### Adjustment of biaxial strain in the (110) plane to a target volume per atom in HfC (rock salt)

Calculations with r2SCAN, carried out in the unnamed code, are used to find the biaxial strain in the (110) plane at which HfC (rock salt) has a volume per atom of 12.59 Å³, to within 0.02 Å³. At settings other than -1, -0.5, 0, +0.5 and +1 %, no runs could be done.

The first run, at 0 %, gives 12.49 Å³.

It is known that stretching a crystal usually gives it more volume. With the current value too low, the search therefore moves to +1 %, where the result is 12.69 Å³.

Drawing a straight line through the two most recent results gives an estimate of about +0.50 %. At the nearest available setting, +0.5 %, the value is 12.59 Å³.

This result is close enough to the target of 12.59 Å³, so the search stops here, after three runs in total.

The following table records each run in the sequence in which it was made.

```
strain (%),volume per atom (Å³)
0,12.49
1,12.69
0.5,12.59
```